The lattice parameter a of PbF2 (fluorite) was to be brought to 5.891 Å, within 0.020 Å, by choice of the share of Pb replaced by Hg. The runs used PBEsol in VASP 6.6.1. Runs were possible only at the following settings: 0, 25, 50, 75 and 100 %.

The first run, at 75 %, gave 5.625 Å. The result fell short of the target, but a single run gave no direction. A second run at 25 % gave 5.800 Å. Still short of the target after a step in the right direction, the search continued to 0 %. It gave 5.893 Å. With this the target was reached within the tolerance. The search took three runs in total.